Calculations with MACE-MPA-0 in MACE are used to find the strain along [1-100] under uniaxial stress at which SiGe3O8 (R-3) has a density of 6.021 g/cm³, within 0.005 g/cm³. Calculations can be carried out at -1.6, -0.8, 0, +0.8 and +1.6 % and at no other settings.

A first run is made at 0 % and gives 5.987 g/cm³. The value obtained so far is too low. Since stretching a crystal usually lowers its density, -0.8 % was run next, and 6.010 g/cm³ was obtained. The change was in the right direction but too small. A further step to -1.6 % is made and gives 6.033 g/cm³. Neither -1.6 % nor -0.8 % gives a result within the tolerance, although the target of 6.021 g/cm³ lies between them and no setting exists between the two. The best of them is -0.8 %, at 6.010 g/cm³. A straight line between their results meets 6.021 g/cm³ at about -1.18 %.